# Exercise: screening films with (010) faces for a chosen net spin moment per atom

Among 13 films with (010) faces, which one has a net spin moment per atom of 0.493 μB, within 0.050 μB? I find out with PBEsol calculations in GPAW, one crystal at a time. Earlier calculations give the density of states near the Fermi level for each candidate, as listed here.

| candidate | crystal structure | film | DOS within 0.2 eV of the Fermi level (states/eV per atom) |
|---|---|---|---|
| Co2Ge(010) | Pnma | 3.8 Å | 0.95 |
| FeCo2NiB4(010) | – | 8 Å, Ni at the surface | 0.66 |
| NbWMo3C5(010) | – | 14 Å, Nb at the surface | 0.37 |
| MnMo(010) | Cmmm | 8.5 Å | 1.15 |
| TiTaO4(010) | Cmmm | 6.7 Å | 0.41 |
| Ir3Ru3Se2O10(010) | – | 10 Å, Se at the surface | 0.69 |
| VGeSn(010) | Fdd2 | 4.5 Å | 0.79 |
| NbMnP(010) | Pnma | 3.6 Å | 0.87 |
| FeB4(010) | Pnnm | 7.9 Å | 0.32 |
| NaMnH4(010) | Cmmm | 6.8 Å | 0.21 |
| FeCo(010) | P2_1/m | 5.9 Å | 0.95 |
| CoNiRu(010) | Pmm2 | 12.5 Å | 1.42 |
| Co5Ir(010) | Cmmm | 21.0 Å | 1.47 |

Earlier results for films with (010) faces show that those with a higher density of states near the Fermi level mostly have a larger net spin moment per atom. I use this to choose the next candidate.

For Co5Ir(010), the first candidate, I get a net spin moment per atom of 1.365 μB. Since the value is too high, I move to Co2Ge(010), whose density of states near the Fermi level is lower at 0.95 states/eV per atom. The result is 0.900 μB. I draw a straight line through the last two points and read off a density of states near the Fermi level of about 0.49 states/eV per atom. Among those left, TiTaO4(010) (0.41 states/eV per atom) is nearest, and I get 0.141 μB. From a linear estimate through the last two results, I expect the target near a density of states near the Fermi level of 0.66 states/eV per atom. The closest remaining candidate is FeCo2NiB4(010), at 0.66 states/eV per atom. It yields 0.124 μB. This does not follow the rule of thumb: the result for FeCo2NiB4(010) is further from the target. So density of states near the Fermi level is not everything, and the search goes on. Since the value is too low, I move to VGeSn(010), whose density of states near the Fermi level is higher at 0.79 states/eV per atom. The result is 0.000 μB. With VGeSn(010) I am further from the target than before, against the rule of thumb. Density of states near the Fermi level is not all that matters here, and I keep searching. I need a higher value, so I go to a crystal with a higher density of states near the Fermi level. For NbMnP(010), with 0.87 states/eV per atom, I get 0.470 μB. With this result I have found the crystal I was looking for.